Which of 11 crystals of space group Imma has a formation energy of -0.864 eV/atom, within 0.080 eV/atom? To answer this, the candidates are calculated one at a time with MACE-MPA-0 in MACE 0.3.16. The following table collects known values. It lists the volume per atom of each candidate, as found in earlier calculations.

```
candidate  volume per atom (Å³)
GaInCdO4                   13.1
LiGaO2                      8.9
LiTaGaS4                   19.8
LuGaSn                     23.6
MgAlGaO4                   10.2
PbSnS2                     26.2
Y2BiSbO7                   14.2
InGaZnO4                   12.0
ZnAlInO4                   11.5
ZrSnS4                     24.3
CaRuO3                     11.8
```

The choice is guided by earlier results. For crystals of space group Imma, those with a larger volume per atom mostly show a higher formation energy. The search starts with Y2BiSbO7. It gives -2.536 eV/atom. This lies below the target. A crystal with a larger volume per atom is tried next: PbSnS2, at 26.2 Å³. The result is -0.469 eV/atom. A straight line through the last two results puts the target at a volume per atom of about 23.9 Å³. Of the candidates left, LuGaSn comes nearest, at 23.6 Å³. It gives -0.319 eV/atom. This is further from the target than before, although the rule of thumb said otherwise. The case of LuGaSn shows that the volume per atom is not all that counts. The search goes on. To bring the value down, the next candidate is LiTaGaS4, with a smaller volume per atom, namely 19.8 Å³. Its result is -0.912 eV/atom. This crystal is the one sought. The search took four runs.